Strain normal to the plane of SiGe2Pb (P3m1) as a function of biaxial strain in the (0001) plane

Which biaxial strain in the (0001) plane brings the strain normal to the plane of SiGe2Pb (P3m1) to 1.209 %? We accept results within 0.100 %. Each run is done with UPET at the PET-OMAD-S level. Only the settings -1.6, -0.8, +0.8 and +1.6 % are available for runs.

Run 1 is at -0.8 % and gives 0.594 %. The last result is too low. The relevant physics is that a crystal that is stretched in a plane usually gets thinner across it. -1.6 % lies on the side this suggests. Its result is 1.278 %.

This matches 1.209 % within the tolerance. No further runs are needed. An interpolation between runs places the exact value of 1.209 % at about -1.519 %.